This part of the report searches 13 crystals of space group Imm2 for one with a minimum direct gap of 3.64 eV, within 0.10 eV, and the minimum direct gap of each candidate is calculated in turn with LDA in VASP. The geometries were not relaxed as part of these calculations, but had been relaxed beforehand with PBEsol. Each candidate is listed below together with its mean atomic mass, which was known in advance.

\begin{tabular}{lr}
\hline
candidate & mean atomic mass (u) \\
\hline
MgZnHgTe3 & 112 \\
Al2In3P5 & 55 \\
Al2In3Sb5 & 101 \\
BaCaZr2O6 & 46 \\
AlGa2In2P5 & 55 \\
Al5As4P & 47 \\
AlInBAs3 & 63 \\
Si2Ge3Sn & 65 \\
Al2In3N5 & 47 \\
NaLaZr2O6 & 44 \\
Al4GaAs5 & 55 \\
Zn3CdHgSe5 & 90 \\
Al2In5As6P & 79 \\
\hline
\end{tabular}

Previous results for crystals of space group Imm2 reveal a tendency for a higher mean atomic mass to accompany a smaller minimum direct gap, and the candidates were chosen with this in mind.

I started with Al2In5As6P, and its minimum direct gap comes out as 0.15 eV. As this is too low, a crystal with a lower mean atomic mass was needed, so NaLaZr2O6 (mean atomic mass of 44 u) came next and gave 3.81 eV. From a linear estimate based on the last two results, the target lies at a mean atomic mass of about 46 u. I therefore chose BaCaZr2O6, the nearest remaining candidate with 46 u, which gives 3.67 eV. BaCaZr2O6 meets the target with 3.67 eV, so the search ends after three runs.